Goal: among 10 crystals that contain magnesium, find one with a band gap of 2.1 eV, within 0.2 eV. Band gap is calculated one candidate at a time with r2SCAN in Quantum ESPRESSO. Before this step, each structure was relaxed with PBE. The table lists the known mean atomic mass of each candidate.

| candidate | structure | mean atomic mass (u) |
|---|---|---|
| MgHgS2 | P3m1 | 72.3 |
| MgZnF4 | Cmmm | 27.6 |
| Mg3Zn5O8 | Amm2 | 33.0 |
| MgZnBr4 | Cmmm | 68.2 |
| RbMgF3 | cubic perovskite | 33.4 |
| Mg2SiO4 | I4/mmm | 20.1 |
| MgZnF4 | P-42_1m | 27.6 |
| BaMgC2O6 | R-3c | 28.2 |
| MgCd2S3 | P6_3mc | 57.6 |
| MgF2 | fluorite | 20.8 |

Among crystals that contain magnesium, earlier results link a higher mean atomic mass to a smaller band gap in most cases. The search uses this to pick the next candidate.

The first crystal calculated is BaMgC2O6, with a band gap of 5.1 eV.

The result is above target, so MgCd2S3, with a higher mean atomic mass of 57.6 u, is next. It gives 1.9 eV.

Target met. This crystal ends the search after two runs.